Selecting a crystal from crystals that contain phosphorus by its transverse speed of sound

To find the crystal among 9 crystals that contain phosphorus whose transverse speed of sound is 2.69 km/s, within 0.05 km/s, the candidates were calculated one by one with UPET 0.3.1 at the PET-MAD-S 1.6+D3(BJ) level.

The table below lists the known mean atomic mass of all the candidates.

```
candidate,structure,mean atomic mass (u)
Al5As3P2,I-4m2,42.16
Ga3In3Sb2P4,Cm,76.75
GaIn5P6,P-4m2,69.14
AlGa3In2As5P,P1,72.61
TaNbP2,P1,83.95
In6As5P,P3m1,91.21
Ga2In2Sb3P,C2,95.67
Cu2AgPSe4,I-42m,72.73
Ga4AsP3,Pm,55.84
```

Among crystals that contain phosphorus, previous results suggest that when the mean atomic mass is higher, the transverse speed of sound is mostly lower, so this relation was used to select candidates.

Starting with In6As5P, the transverse speed of sound comes out as 2.20 km/s. As this is too low, a crystal with a lower mean atomic mass was needed, so Ga3In3Sb2P4 (mean atomic mass of 76.75 u) came next and gave 2.56 km/s. A linear estimate from the last two results places the target near a mean atomic mass of 71.53 u. Among the candidates left, AlGa3In2As5P is closest at 72.61 u, and its result is 2.68 km/s. Since this result lies within the tolerance, this crystal is the one being looked for, and the search was complete after three runs.